The target is a lattice parameter c of 13.249 Å for Ti2VCu3 (P3m1). A deviation of up to 0.009 Å is acceptable. We change the pressure and calculate with AM05 in SIESTA 5.4.2. Only the following settings can be chosen for a run: 0, 2, 4, 6 and 8 GPa.

Let us start with 0 GPa. The result is 13.394 Å.

The current value is too high. Here the physics helps, since pressure usually shortens the lattice parameters. The next setting is therefore 2 GPa. It gives 13.341 Å.

The last two runs define a straight line. That line hits the target near 5.5 GPa. We run at 6 GPa, the nearest setting, and obtain 13.251 Å.

This result is within the tolerance. No more runs are needed.